The task is to find which of 9 crystals that contain silicon has a minimum direct gap of 2.2 eV, within 0.1 eV. Single-candidate runs with RPBE in PySCF 2.15.1 are used. The calculations used structures previously relaxed with PBE. The following table gives the mean atomic mass, known beforehand, for every candidate.

```
candidate,mean atomic mass (u)
BaSc2Si2 (P4mm),57
HfSiO4 (P-4m2),45
SiGe (P-6m2),50
Si3Ge (R3m),39
RuSi (P2_13),65
CaSc2Si2 (P4mm),37
SiGe3 (R3m),61
Si3Sn (R3m),51
SiC (zinc blende),20
```

Among crystals that contain silicon, a higher mean atomic mass mostly goes with a smaller minimum direct gap, according to earlier results. The choice of the next candidate follows this trend.

The first candidate is RuSi. Its minimum direct gap comes out as 0.3 eV.

Below target, so the next choice is HfSiO4, with a lower mean atomic mass of 45 u. It yields 2.2 eV.

This is within the tolerance of the target, so this crystal is the one sought.